Among 12 crystals of three elements, the one with a mean nearest-neighbour distance of 2.06 Å is to be found, to within 0.04 Å. The candidates are calculated one at a time in Quantum ESPRESSO with PBE+D3(BJ).

Before the search is started, the mean atomic mass is known for every candidate, as shown below.

<table>
<tr><th>candidate</th><th>structure</th><th>mean atomic mass (u)</th></tr>
<tr><td>Li4I3Cl</td><td>P3m1</td><td>55.49</td></tr>
<tr><td>Mg2IBr3</td><td>P3m1</td><td>69.20</td></tr>
<tr><td>Cd2AsI</td><td>P3m1</td><td>106.66</td></tr>
<tr><td>Bi4P3Cl3</td><td>C2/m</td><td>103.52</td></tr>
<tr><td>Ca3CdF8</td><td>Pm-3m</td><td>32.05</td></tr>
<tr><td>LaCI</td><td>C2/m</td><td>92.61</td></tr>
<tr><td>Bi3SbTe6</td><td>R3m</td><td>151.43</td></tr>
<tr><td>Na2MgF4</td><td>I4/mmm</td><td>20.90</td></tr>
<tr><td>GaInO2</td><td>R3m</td><td>54.14</td></tr>
<tr><td>ZnCd2Te3</td><td>I-4m2</td><td>112.17</td></tr>
<tr><td>LaAsI6</td><td>R3</td><td>121.90</td></tr>
<tr><td>LaIO</td><td>P4/nmm</td><td>93.94</td></tr>
</table>

The choice of candidates can be guided by earlier results for crystals of three elements. In those, the mean nearest-neighbour distance was mostly larger when the mean atomic mass was higher. To begin with, the mean nearest-neighbour distance of Ca3CdF8 is calculated. It is 2.37 Å. A lower mean atomic mass should bring the value down, so Na2MgF4 is chosen, with 20.90 u. Its result is 2.02 Å. With this crystal the target is reached, so no further candidates need to be calculated.